Which of 14 crystals of space group P4/mmm that contain oxygen has a maximum zone-centre phonon frequency without LO shift of 632 cm⁻¹, within 10 cm⁻¹? The maximum zone-centre phonon frequency without LO shift is calculated with SevenNet-0 in SevenNet 0.13.0, one candidate at a time. For each candidate, the bulk modulus is already available from previous calculations.

| candidate | bulk modulus (GPa) |
|---|---|
| NaLaTi2O6 | 173.1 |
| Sr3HfSn2O9 | 147.0 |
| LiGe2BiO6 | 167.5 |
| CrMoO6 | 150.2 |
| SrCaNb2O6 | 178.6 |
| Sr2HfTaO6 | 162.5 |
| ZrAl2PbO6 | 198.7 |
| Ba2Hf3PbO9 | 164.1 |
| BaGe2PbO6 | 147.4 |
| Ba3ZrHf2O9 | 159.0 |
| K2TaNbO6 | 175.9 |
| BaHf2PbO6 | 165.0 |
| LaTiSO2 | 143.1 |
| K2NbVO6 | 172.2 |

For crystals of space group P4/mmm that contain oxygen, earlier results indicate that the maximum zone-centre phonon frequency without LO shift is mostly higher where the bulk modulus is higher. This serves as a guide.

The first candidate is BaGe2PbO6. Its maximum zone-centre phonon frequency without LO shift comes out as 591 cm⁻¹. A value below the target calls for a higher bulk modulus. The choice is CrMoO6, whose bulk modulus is 150.2 GPa, and its result is 630 cm⁻¹. This is the crystal sought. The search ends after two runs.